### Finding the strain along [001] under uniaxial stress at which CaZrIn10Rh2 (Pmmm) reaches a target volume per atom

Calculations with PBE in VASP are used to determine the strain along [001] under uniaxial stress at which the volume per atom of CaZrIn10Rh2 (Pmmm) equals 22.901 Å³, within a tolerance of 0.020 Å³. Calculations can be carried out only at the following settings: -3.6, -2.4, -1.2 and 0 %.

The run at 0 % serves as a starting point and gives 23.013 Å³. It is known that stretching a crystal usually gives it more volume. With the present value too high, the search therefore continues with -2.4 %, and the result is 22.778 Å³.

According to a straight line through the last two points, the target lies at roughly -1.1 %. At -1.2 %, the nearest available setting, the value is 22.892 Å³. Since this is within the tolerance, the search is complete.